Among 11 crystals that contain gallium, the aim is to find one whose volume per atom equals 21.231 Å³ to within 0.400 Å³. Candidates are calculated one after another with PBE+D4 in VASP.

The candidates and their known mean atomic mass are listed in the table below.

| candidate | mean atomic mass (u) |
|---|---|
| GaAlAs2 (Pmc2_1) | 62 |
| GaTe (P6_3/mmc) | 99 |
| AlGaSbAs (P3m1) | 73 |
| AlGaIn2S6 (P-6m2) | 52 |
| GaP (zinc blende) | 50 |
| AlGaIn2O6 (P-6m2) | 42 |
| AlGa2As3 (P3m1) | 65 |
| GaInSe2 (R3m) | 86 |
| GaSe (P6_3/mmc) | 74 |
| GaBAs2 (P-4m2) | 58 |
| Ga3InS4 (P3m1) | 57 |

The choice of candidates is guided by earlier results for crystals that contain gallium, in which a higher mean atomic mass mostly coincides with a larger volume per atom. For AlGaIn2O6, the first candidate, the calculation gives 11.388 Å³. The result lies below the target. The search therefore moves to GaSe, whose mean atomic mass is higher at 74 u, and obtains 24.176 Å³. A straight line through the last two results places the target at a mean atomic mass of about 67 u. Of the remaining candidates, AlGa2As3 comes closest with 65 u, and it gives 22.758 Å³. A linear estimate from the last two results puts the target near a mean atomic mass of 55 u. The nearest remaining candidate is Ga3InS4 (57 u), which yields 22.344 Å³. Because the result is too high, AlGaIn2S6 is calculated next. Its mean atomic mass of 52 u is lower, and it yields 20.724 Å³. The search ends without a match. According to the results obtained and the rule guiding the search, the wanted crystal should have a mean atomic mass between 52 u and 57 u, yet no candidate still untried falls in this range. The nearest value, 20.724 Å³, belongs to AlGaIn2S6.